The task is to find the strain along the line at right angles to a shortest lattice vector under uniaxial stress giving WMoS4 (single layer) a band gap of 2.24 eV, to within 0.01 eV. Runs are done with HSE06 in the unnamed plane-wave code. The crystal structures were relaxed beforehand with PBE. Runs are possible only at -1.5, -0.75, 0, +0.75 and +1.5 %.

The first run, at 0 %, gives 2.21 eV. The value is too low, but a single run cannot tell which way to move. At +1.5 % we get 2.09 eV. The last step moved away from the target. At -0.75 %, on the other side, the result is 2.24 eV. That lies within tolerance of the target of 2.24 eV. The search ends after three runs.